# Finding the number of layers at which Zn2PI (R3m) reaches a target band gap

The band gap of Zn2PI (R3m) depends on the number of layers. Using PBE+D3(BJ) in GPAW 26.7.0, we search for the setting that brings it to 1.176 eV, within 0.010 eV. Calculations can be carried out only at the following settings: 1, 2, 3 and 4 layers.

A first calculation is made at 2 layers. The result is 1.036 eV. Too low so far. To find out which way the value moves, we try 3 layers and obtain 0.979 eV. The value moved away from the target. The search therefore turns to 1 layer, on the other side, which gives 1.182 eV. Since this is within the tolerance, the search is complete.